Calculations with MACE-MPA-0+D3(BJ) in MACE 0.3.16 are used to identify, among 10 crystals of space group P2, a crystal with a volume per atom of 24.7 Å³, within 0.3 Å³. Candidates are taken one at a time.

For each candidate, the mean atomic mass is known in advance. The values are:

| candidate | mean atomic mass (u) |
|---|---|
| Ta2InBiSe8 | 109.79 |
| HfTiSi2O8 | 34.21 |
| LuYTa2O8 | 62.81 |
| ScTa2InO8 | 54.14 |
| LuScTa2O8 | 59.15 |
| Hg4TeSO8 | 77.86 |
| Sc2TaNbO8 | 40.98 |
| La2TaNbO8 | 56.64 |
| Y2TaNbO8 | 48.30 |
| YScTa2O8 | 51.98 |

For crystals of space group P2, a higher mean atomic mass has in earlier results usually been accompanied by a larger volume per atom. The next candidate was selected accordingly.

1. The search begins with Hg4TeSO8, which gives 18.8 Å³.
2. Since the result is too low, Ta2InBiSe8 is chosen next for its higher mean atomic mass of 109.79 u. Its calculated value is 24.7 Å³.

Its value lies within the tolerance, and it is thus the crystal sought.